Which of 11 crystals that contain zirconium has a band gap of 0.839 eV, within 0.100 eV? The band gap is calculated for one candidate at a time with WC in ABINIT.

The table lists the volume per atom of each candidate as obtained in earlier calculations.

```
candidate,structure,volume per atom (Å³)
ZrIrAs,half-Heusler,18.9
Ba2ZrTiO6,Fm-3m,13.5
ZrSiC2,P6_3mc,13.1
ZrS2,P4_2/nmc,20.1
ZrO2,I4_1/amd,14.2
ZrRu,CsCl type,17.0
ZrS2,fluorite,19.8
Sr2ZrTiO6,Fm-3m,12.9
BaSrZrTiO6,F-43m,13.2
SrZrO3,cubic perovskite,14.1
LiZrAlPd,F-43m,15.7
```

For crystals that contain zirconium, earlier results indicate that the band gap mostly falls as the volume per atom rises: a larger volume per atom usually means a smaller band gap. This informs the selection.

The first calculation, of ZrIrAs, yields 0.363 eV.

Since the value is too low, LiZrAlPd follows, with its smaller volume per atom of 15.7 Å³. The result is 0.867 eV.

The search ends here, as this crystal fulfils the requirement.